Calculations with PBE in VASP are used to find out at which share of Y replaced by Lu the mean nearest-neighbour distance of YBiO3 (P3m1) equals 2.301 Å, within 0.001 Å. Only the following settings are available for runs: 0, 33.3, 66.7 and 100 %.

The first run, at 100 %, gives 2.296 Å.

An initial calculation at the limit of the range gave a value below the target. Only settings in one direction are therefore left, and 66.7 % follows with 2.303 Å. The available settings 66.7 % and 100 % are neighbours, and the target of 2.301 Å lies between their results, yet neither result is within the tolerance. The closest of the two is 66.7 %, with 2.303 Å. A straight line between the two results reaches the target at about 76 %.